Finding the thickness of a film with (110) faces that gives AlCoAg (I4mm) a target mean nearest-neighbour distance

This search aims to find the thickness of a film with (110) faces at which AlCoAg (I4mm) attains a mean nearest-neighbour distance of 2.439 Å, to within 0.001 Å, using PBEsol calculations in the unnamed code. Runs were possible at 6.1, 8.2, 10.2 and 12.2 Å and at no other settings, which limits the question to these points.

At 8.2 Å, the initial run gives 2.442 Å.

The value is too high. Because one run cannot indicate the direction, a second one at 6.1 Å is needed, and it gives 2.439 Å. The value is therefore acceptable, and the search concludes after two runs in total.